At which biaxial strain in the plane normal to [001] does ZrB2 (P6/mmm) reach a shortest interatomic distance of 1.800 Å, within 0.004 Å? PBEsol calculations in the unnamed plane-wave code answer this. Only the settings -3, -2.5, -2, -1.5, -1, -0.5, 0, +0.5, +1, +1.5, +2, +2.5 and +3 % are available for runs.

First, at 0 %, the result is 1.822 Å. So far the value is too high, and stretching a crystal usually moves its atoms apart. This points to −1 %, giving 1.803 Å. This matches 1.800 Å within the tolerance. The search ends after two runs.